# Strain along [0001] under uniaxial stress needed to reach a target Fermi velocity in MnCdTe2 (P-3m1)

For MnCdTe2 (P-3m1), the question is which strain along [0001] under uniaxial stress gives a Fermi velocity of 3.641 ×10⁵ m/s, within 0.009 ×10⁵ m/s. Calculations with LDA, run in Quantum ESPRESSO 7.5, are used to answer it. Calculations are available only at the following settings: -3, -2, -1 and 0 %.

At 0 %, the starting point, the result is 3.711 ×10⁵ m/s. The search began at one boundary of the settings, where the value proved too high. Moving to the only side left, it tries −2 % and finds 3.581 ×10⁵ m/s. A linear estimate from the last two results puts the target near −1.1 %. We run the closest available setting, −1 %, and obtain 3.644 ×10⁵ m/s. That result is close enough to the target of 3.641 ×10⁵ m/s, and no further runs are needed.